The aim is to find the pressure at which TaNbP2 (P-6m2) has a volume per atom of 14.89 Å³ to within 0.06 Å³, using PET-OMAD-S in UPET. Calculations can only be run at the following settings: 0, 4, 8 and 16 GPa.

A first calculation at 0 GPa yields 15.49 Å³. Because pressure lowers the volume per atom, a result that is too high calls for a move towards 4 GPa. That run gives 15.16 Å³. From the last two runs, a linear estimate gives roughly 7.3 GPa. The run at 8 GPa, the closest available, yields 14.87 Å³. That falls within the tolerance, which ends the search after three runs.